I have 8 single layers that contain tellurium to choose from, and I want one with a band gap of 1.85 eV within 0.02 eV. I compute the band gap for one candidate at a time, with LAK in VASP 6.6.1.

Before choosing, I collected the mean nearest-neighbour distance of each candidate from earlier calculations, as shown in the following table.

| candidate | mean nearest-neighbour distance (Å) |
|---|---|
| GeBiSbTe3Se | 3.0250 |
| BiSbTe2Se | 3.0727 |
| Sc2TeSeS | 2.6808 |
| Bi2Te3 | 3.1633 |
| MoTe2 | 2.7546 |
| AlTe | 2.6311 |
| GeBiSbTe4 | 3.0707 |
| ScSbTe2S | 2.8467 |

To choose the next candidate, I relied on earlier results for single layers that contain tellurium: in these, a larger mean nearest-neighbour distance mostly comes with a smaller band gap.

The first candidate is BiSbTe2Se, with a band gap of 1.03 eV. The value is too low. So the next pick is AlTe, whose mean nearest-neighbour distance is smaller, at 2.6311 Å. It gives 1.84 eV. I therefore ended the search here, since this is the crystal I set out to find.